### Adjusting biaxial strain in the (001) plane to reach a chosen density for CsPbCl3 (cubic perovskite)

Aim: find the biaxial strain in the (001) plane at which CsPbCl3 (cubic perovskite) has a density of 4.102 g/cm³, within 0.010 g/cm³. The runs use PBEsol in CP2K. We can run at -3, -2, -1 and 0 % and at no other settings.

First run at 0 %: 4.035 g/cm³.

Current result too low. Physically, stretching a crystal usually lowers its density. That points towards -1 %, which returns 4.106 g/cm³.

That is near enough to 4.102 g/cm³. Search finished after two runs.